The density of MgCdS2 (R3m) depends on the biaxial strain in the (10-10) plane. Using PBE in SIESTA, we search for the setting that brings it to 3.256 g/cm³, within 0.010 g/cm³. Calculations can be carried out only at the following settings: -3, -1.5, 0, +1.5 and +3 %.

We begin at 0 % and obtain 3.349 g/cm³. It is known that stretching a crystal usually lowers its density. With the present value too high, the search therefore continues with +3 %, and the result is 3.255 g/cm³. With this value the target of 3.256 g/cm³ is met within the tolerance, and the search is finished. If one interpolates between the runs, the value 3.256 g/cm³ itself corresponds to a setting of about +2.97 %.